The aim was to find which of 9 crystals of four elements had a volume per atom of 21.00 Å³, within 0.40 Å³. The volume per atom was calculated for one candidate at a time with PBEsol in VASP. The mean atomic mass was available for all candidates before the search and is shown in the following table.

| candidate | structure | mean atomic mass (u) |
|---|---|---|
| TaNb2VN4 | R-3m | 59 |
| NaAgICl | P4/mmm | 73 |
| CaMoSnO6 | P312 | 39 |
| CuSiSbS | R3m | 61 |
| Ca2TiSiO6 | P4/mmm | 25 |
| YbTiWO6 | P4mm | 56 |
| ZrTiNbN3 | Imm2 | 46 |
| MgAg2SiS4 | Aem2 | 50 |
| Sr2NiMoO6 | I4/m | 43 |

For crystals of four elements, earlier results indicated that the volume per atom is mostly larger where the mean atomic mass is higher. This was used to pick candidates.

The search began with Ca2TiSiO6, whose volume per atom came out as 10.30 Å³.

The result was below the target, and the next candidate was chosen with a higher mean atomic mass. This was MgAg2SiS4 (50 u), which gave 21.09 Å³.

This crystal met the target of 21.00 Å³ and was therefore the one sought.